Candidates with a given maximum zone-centre phonon frequency without LO shift from crystals that contain sulfur

For 9 crystals that contain sulfur, the question is which one has a maximum zone-centre phonon frequency without LO shift of 457.77 cm⁻¹, give or take 7.00 cm⁻¹. The maximum zone-centre phonon frequency without LO shift of each candidate is calculated in turn with PET-MAD-S 1.6+D3(BJ) in UPET.

Known values of mean atomic mass for all candidates are listed here.

| candidate | structure | mean atomic mass (u) |
|---|---|---|
| Zn2TeS | P3m1 | 72.60 |
| In4SeS3 | P3m1 | 79.30 |
| NbReMo2S8 | Imm2 | 60.62 |
| Zn5PbSe3S3 | Cm | 72.27 |
| Al8Te2Se3S3 | P3m1 | 50.26 |
| HgPbS2 | P3m1 | 117.98 |
| HfSeS | P3m1 | 96.51 |
| MgZn4Se2S3 | R3m | 53.99 |
| Bi2Sb2Te3S3 | Pm | 114.05 |

Earlier results for crystals that contain sulfur show that those with a higher mean atomic mass mostly have a lower maximum zone-centre phonon frequency without LO shift. This guides the choice of candidates. The first candidate is MgZn4Se2S3, and its maximum zone-centre phonon frequency without LO shift comes out as 378.39 cm⁻¹. That is too low, so a crystal with a lower mean atomic mass comes next: Al8Te2Se3S3, with 50.26 u. It gives 454.48 cm⁻¹. With this result, the search has found its crystal.